Using PET-OMat-S in UPET, I searched for the strain along [11-20] under uniaxial stress at which ZrHfTiN3 (P3m1) has a mean nearest-neighbour distance of 2.2021 Å, with a tolerance of 0.0005 Å. Only a fixed set of settings was available for the calculations, namely 0, +0.8, +1.6 and +2.4 %, so the answer has to be one of these.

The search began with a run at +0.8 %, giving 2.2084 Å.

Since this is too high and a single run gives no direction, a second run followed at +1.6 %, giving 2.2053 Å.

A linear estimate based on the last two runs gives about +2.43 %. The nearest available setting is +2.4 %, and there the result is 2.2021 Å.

This is close enough to 2.2021 Å to meet the tolerance, and so the search ended.